This report follows a search among 12 crystals that contain zinc. The target is an effective electron mass of 0.487 mₑ within 0.020 mₑ, and we calculate each candidate with PBEsol in VASP. The table shows the band gap of every candidate, taken from earlier calculations.

```
candidate        structure  band gap (eV)
ZnHgSnSe3S              P1          0.730
Mg6ZnO7               C2/m          3.656
ZnCd2Te3            Cmc2_1          0.784
Zn3Be2Se4S             R3m          1.978
Mg2Zn2Cd4Te5Se3         Pm          0.662
ZnPbS2                 R3m          0.627
ZnCdPbSe3             P3m1          0.934
ZnAg2SiTe4             I-4          0.590
ZnPbSb4O12           P-31m          1.806
MgZn3Te2Se2           P3m1          0.395
Mg3ZnCd2Se3S3         P31m          1.551
MgZnSi2O6             I222          3.930
```

Among crystals that contain zinc, a larger band gap mostly goes with a larger effective electron mass, according to earlier results. The search uses this to pick candidates. The first candidate is MgZn3Te2Se2, and its effective electron mass comes out at 0.092 mₑ. To bring the value up, we take Mg6ZnO7, a crystal with a larger band gap of 3.656 eV. The result is 0.338 mₑ. The result is too low, so we move to a crystal with a larger band gap: MgZnSi2O6, with 3.930 eV. It gives 0.486 mₑ. With this result the crystal matches 0.487 mₑ, and the search stops after three runs.